**Choosing one of the crystals that contain palladium by its Debye temperature**

I tried to identify which of 16 crystals that contain palladium has a Debye temperature matching 316.5 K within 10.0 K. For this I ran HSE06 calculations in the unnamed code, one candidate at a time. The following table shows the volume per atom of the candidates, as known from earlier calculations.

| candidate | volume per atom (Å³) |
|---|---|
| PdIrO2 (R-3m) | 12.4 |
| Ta3Pd (Pm-3n) | 17.2 |
| La2CuPd (P4/mmm) | 24.9 |
| TiPd7 (Fm-3m) | 14.8 |
| PdPtSi2 (Pmn2_1) | 14.8 |
| Sr2ZrPdO6 (Fm-3m) | 12.9 |
| BaSrZrPdO6 (F-43m) | 13.2 |
| In2Pd (antifluorite) | 21.9 |
| VPdPt (Pmmm) | 14.1 |
| SrCuPdGe2 (I-4m2) | 19.4 |
| InNiCuPd (Pmmm) | 14.3 |
| GaPd5P (P4/mmm) | 14.7 |
| NiCuPd4Sn2 (Pmmm) | 15.1 |
| PdGe (Pnma) | 16.0 |
| SrPdGe3 (I4mm) | 20.6 |
| In4CoPd (P4/mmm) | 20.6 |

My choice was guided by a trend in earlier results for crystals that contain palladium: those with a larger volume per atom mostly have a lower Debye temperature.

1. The first candidate I calculated was PdIrO2, and its Debye temperature came out as 350.3 K.
2. This was too high, so I chose a crystal with a larger volume per atom next: VPdPt, whose volume per atom is 14.1 Å³. It gave 368.1 K.
3. Against my expectation, VPdPt moved the result away from the target. So other things besides the volume per atom must play a role, and I carried on. Because the result was too high, I looked for a larger volume per atom and chose PdGe at 16.0 Å³. I got 309.6 K.

I took this crystal as the answer, having made three runs.